Out of 11 germanium-doped crystals that contain nitrogen, one is sought whose change in volume per atom equals 4.6 % within 0.2 %. The change in volume per atom is computed candidate by candidate with PBEsol in Quantum ESPRESSO.

Earlier calculations give the distance to the site's neighbours of each candidate. The values are listed below.

\begin{tabular}{lrrr}
\hline
candidate & crystal structure & defect & mean distance to neighbours (Å) \\
\hline
YSc2N3 & P-3m1 & Ge-doped, cell of 24 atoms & 2.53 \\
AlBSbN & R3m & Ge-doped, cell of 28 atoms & 2.40 \\
B2PN & P3m1 & Ge-doped, cell of 36 atoms & 1.96 \\
Al3Ga2InN6 & P3m1 & Ge-doped, cell of 36 atoms & 1.90 \\
Sc2AlN3 & Immm & Ge-doped, −1.5\% biaxial strain in the (001) plane, cell of 30 atoms & 2.09 \\
In5BP2N4 & P3m1 & Ge-doped, cell of 36 atoms & 1.93 \\
Si3N4 & P31c & Ge-doped, cell of 28 atoms & 2.17 \\
GaAlN2 & P3m1 & Ge-doped, cell of 32 atoms & 1.93 \\
YAl2InN4 & P3m1 & Ge-doped, +3\% biaxial strain in the (0001) plane, cell of 32 atoms & 2.00 \\
ZnSiN2 & R3m & Ge-doped, −1.2\% biaxial strain in the (0001) plane, cell of 28 atoms & 2.22 \\
Sn3N4 & P6\_3/m & Ge-doped, cell of 28 atoms & 2.39 \\
\hline
\end{tabular}

For germanium-doped crystals that contain nitrogen, those with a larger distance to the site's neighbours have mostly shown a larger change in volume per atom in earlier results. The choice of the next candidate follows this pattern.

1. For the first candidate, Ge-doped GaAlN2, the change in volume per atom is 1.2 %.
2. This result is too low. A crystal with a larger distance to the site's neighbours is taken next. This is Ge-doped ZnSiN2, with a distance to the site's neighbours of 2.22 Å, and it gives 3.5 %.
3. The last two results define a straight line that meets the target at a distance to the site's neighbours near 2.36 Å. The candidate Ge-doped Sn3N4, with 2.39 Å, comes closest. The calculation gives 4.7 %.

With this result the sought crystal is found. The search is complete.